# The pressure at which PtWS4 (P2/m) attains a chosen lattice parameter b

The aim here is to find the pressure at which PtWS4 (P2/m) has a lattice parameter b of 3.409 Å to within 0.001 Å. We address this with r2SCAN+rVV10 in VASP. Runs are available at 0, 0.5, 1 and 1.5 GPa and at no other settings.

Beginning at 0 GPa, we find 3.414 Å. The value so far is too high. Since pressure usually shortens the lattice parameters, the next run moved to 0.5 GPa, which gave 3.409 Å. The result falls within the tolerance, so this setting is the one we keep.